# Screening films with (11-20) faces that contain carbon for a target work function

Using PBEsol in VASP 6.6.1, I calculate the work function of 15 films with (11-20) faces that contain carbon one at a time until one reaches 4.723 eV within 0.060 eV. The table gives the mean nearest-neighbour distance of each candidate, taken from earlier calculations.

```
candidate         crystal structure   film  mean nearest-neighbour distance (Å)
SiC2(11-20)                   P-3m1  5.8 Å                               1.5723
Nb2CS(11-20)               P6_3/mmc  8.2 Å                               2.2336
TaC(11-20)                  WC type  7.6 Å                               2.1399
ScNbC2(11-20)                  R-3m  6.4 Å                               2.0823
VWCN(11-20)                     R3m  9.0 Å                               1.9836
TiNbAlC(11-20)                P-3m1  7.7 Å                               2.2447
HfTiCN(11-20)                   R3m  4.7 Å                               2.0952
Si7C(11-20)                     R3m  9.1 Å                               2.1637
SiC(11-20)                NiAs type  8.6 Å                               1.9241
TaMoC2(11-20)                 P-6m2  4.4 Å                               2.0778
TaSiC2(11-20)                P6_3mc  4.8 Å                               1.8771
Zr2SnC(11-20)              P6_3/mmc  8.4 Å                               2.4097
Zr2Hf2C3N(11-20)               R-3m  4.9 Å                               2.2338
ZrHfCN(11-20)                   R3m  8.1 Å                               2.1824
NbSi3C4(11-20)                  R3m  4.7 Å                               1.8499
```

The choice follows what earlier results show for films with (11-20) faces that contain carbon, namely that the work function tends to fall as the mean nearest-neighbour distance rises. For TiNbAlC(11-20), the first candidate, the work function comes out as 3.463 eV. The result is below the target. Next is NbSi3C4(11-20), with a smaller mean nearest-neighbour distance of 1.8499 Å, which gives 4.688 eV. This crystal meets the target, and I end the search.